A search of crystals of space group R3 for a specified band gap

We screen 10 crystals of space group R3 for a band gap of 3.01 eV, allowing 0.20 eV, with sequential HSE06 calculations in VASP. Before computing these values, we optimize the structures with PBE.

All candidates come with a known mean atomic mass, given in the following table.

| candidate | mean atomic mass (u) |
|---|---|
| Mg2TiSiO6 | 22.1 |
| Cr2BiSbO6 | 53.1 |
| AlFe2BiO6 | 44.4 |
| MgSn2PbO6 | 56.5 |
| Mg2ZrSiO6 | 26.4 |
| LaGaIn2O6 | 53.4 |
| Y2AlInO6 | 41.6 |
| Mg2HfSiO6 | 35.1 |
| NaTaAgSbO6 | 53.0 |
| MgTi2GeO6 | 28.9 |

The choice of candidates follows a trend seen in earlier results for crystals of space group R3. In these, a higher mean atomic mass usually comes with a smaller band gap. The first candidate is Y2AlInO6, whose band gap comes out at 5.04 eV. Since the result is too high, the next candidate has a higher mean atomic mass. MgSn2PbO6 (56.5 u) gives 2.96 eV. The value matches the target of 3.01 eV within the tolerance, so this crystal ends the search after two runs.